The in-plane stress of W3Mo2 (C2/m) as a function of biaxial strain in the (001) plane

The target is an in-plane stress of 4.16 GPa for W3Mo2 (C2/m), within 0.90 GPa. We calculate with PBEsol in GPAW to locate the biaxial strain in the (001) plane that gives it. Runs are available at -1.6, -0.8, +0.8 and +1.6 % and at no other setting.

At -1.6 %, the first calculation yields -9.60 GPa. The value so far is too low. Since more stretching needs more tensile stress, the search moves to +0.8 %, which gives 4.32 GPa. The setting +0.8 % gives 4.32 GPa and so meets the target. We stop after two runs. Exactly 4.16 GPa would follow, by interpolation between the runs, at about +0.772 %.